**Tuning the density of GaP (zinc blende) by share of P replaced by Sb**

Using GPAW 26.7.0 with LDA, we search for the share of P replaced by Sb giving GaP (zinc blende) a density of 4.353 g/cm³, within 0.100 g/cm³. Runs can only be done at 0, 25, 50, 75 and 100 %.

A first run at 25 % returns 4.699 g/cm³. The value is above the target. With only one point, the direction is unclear, so we try 50 % and get 5.134 g/cm³. A straight line through the last two runs reaches the target at about 5 %. The nearest available setting is 0 %, which gives 4.165 g/cm³. No setting reaches the target. 0 % and 25 % are neighbours, and 4.353 g/cm³ lies between their results, yet neither falls within the tolerance. The closest is 0 %, with 4.165 g/cm³, and a straight line between the two results meets the target at about 9 %.